### Si2SnC3 (I-4m2): mean nearest-neighbour distance as a function of biaxial strain in the (001) plane

This entry seeks the biaxial strain in the (001) plane at which Si2SnC3 (I-4m2) has a mean nearest-neighbour distance of 1.918 Å. A deviation of 0.002 Å is accepted. The runs use LDA in CP2K. The permitted settings are -2.4, -1.2, 0, +1.2 and +2.4 %. Runs at other settings are not possible.

Run one is at −2.4 %. It gives 1.908 Å. It is known that stretching a crystal usually moves its atoms apart. The value reached so far is too low. The next run therefore uses −1.2 %. Its result is 1.919 Å.

This lies within the tolerance, and the search ends. By interpolation, the value of 1.918 Å lies at about −1.31 %.